Calculations with PBE in Quantum ESPRESSO 7.5 are made for one candidate at a time to find which of 10 crystals of three elements has an electronic permittivity of 5.9 to within 0.1.

For each candidate, the minimum direct gap from earlier calculations is as follows.

```
candidate,structure,minimum direct gap (eV)
SiGeO4,I-4,4.7
Ca2PI,R-3m,1.9
Li2SnF6,P-31m,5.0
K2SiF6,Fm-3m,7.2
Al4AsP3,Amm2,1.5
NaH2N,Fddd,1.9
AlInO3,P6_3/mmc,2.5
HfSi3O8,C2/m,3.5
KCdF3,cubic perovskite,4.5
YAl3N4,P3m1,2.7
```

Earlier results for crystals of three elements show that those with a larger minimum direct gap mostly have a lower electronic permittivity. This guides the choice of candidates.

KCdF3 is calculated first and gives 2.3.

The value falls short of the target. Next is Al4AsP3, which has a smaller minimum direct gap (1.5 eV). Result: 8.5.

A straight line through the two latest points meets the target near a minimum direct gap of 2.8 eV, so YAl3N4 (2.7 eV) is chosen. Result: 5.7.

Fitting a straight line to the last two results gives a minimum direct gap near 2.6 eV. AlInO3, with 2.5 eV, is closest among those left and returns 4.0.

Against the rule of thumb, the result for AlInO3 increased the distance to the target. Minimum direct gap does not account for everything, so further candidates are calculated. Since the result is below target, Ca2PI is chosen for its smaller minimum direct gap of 1.9 eV. It gives 5.9.

The search ends here with this crystal. Total: five runs.